This section describes a search for the pressure at which the calculated density of AlGa (P4/mmm) equals 5.102 g/cm³ within 0.020 g/cm³. All runs used PBE as implemented in VASP 6.6.1. Runs are available at 0, 2, 4, 6 and 8 GPa and at no other settings.

A calculation at 2 GPa gives a value of 4.757 g/cm³. The value obtained so far is too low. Since pressure raises the density, the next run was made at 6 GPa, which gives 5.001 g/cm³. A linear estimate based on the last two points places the target near 7.7 GPa. We therefore ran at 8 GPa, the closest setting available, and obtained 5.110 g/cm³. As this falls within the tolerance, the search stops, having taken three runs in total.

All runs described above are summarised below, in the order in which they were performed.

```
pressure (GPa)  density (g/cm³)
2                         4.757
6                         5.001
8                         5.110
```